Using PBEsol in VASP, we look for the strain along [100] under uniaxial stress at which ZnIn2O4 (Pnma) has a minimum direct gap of 0.663 eV, give or take 0.008 eV. Calculations are only available at the following settings: -2.4, -1.2, 0, +1.2 and +2.4 %.

At 0 %, the first run gives 0.753 eV. We are above the target but do not yet know which way to go, so we also run at +1.2 %. That gives 0.711 eV. A linear estimate based on the last two runs gives about +2.6 %. The closest available choice is +2.4 %, which yields 0.662 eV. That is within the tolerance, so the search stops here.